A crystal with the chosen quasiparticle mass enhancement among crystals that contain zinc

This entry searches 13 crystals that contain zinc for one with a quasiparticle mass enhancement of 1.100, allowing 0.050. I calculate candidates in turn with PBEsol+DMFT, using w2dynamics. These calculations start from structures relaxed earlier with r2SCAN. DMFT describes the paramagnet at 600 K.

The following table shows the maximum lasting d-shell moment of the candidates, as obtained in earlier calculations.

| candidate | structure | max. lasting moment of a d shell (μB) |
|---|---|---|
| ZnCo2Si | P4/mmm | 0.170 |
| TiZn | CsCl type | 0.197 |
| ZnPdO2 | R-3m | 0.076 |
| V2Zn5Fe | P-4m2 | 1.221 |
| ZnCd2Co6Si3 | Cmmm | 0.178 |
| Zn2PdPtO4 | R-3m | 0.065 |
| Zn2Ni6C | Fm-3m | 0.020 |
| ZnCr4Ga | P4/nmm | 0.784 |
| ZnNiSb | half-Heusler | 0.038 |
| ZrZnNi4 | F-43m | 0.072 |
| VZnCu2S4 | I-4 | 1.273 |
| Zn2Ni5Cu | I4/mmm | 0.279 |
| ZnCuS2 | P3m1 | 0.009 |

For crystals that contain zinc, those whose maximum lasting d-shell moment is larger have mostly had a quasiparticle mass enhancement that is larger as well, according to earlier results. That guides which candidate comes next.

The calculation for TiZn, the first candidate, gives 1.255. The result is above the target. I turn to a crystal with a smaller maximum lasting d-shell moment, ZnNiSb (0.038 μB), which gives 1.124. So this is the crystal that fits the target of 1.100. The search ends after two runs.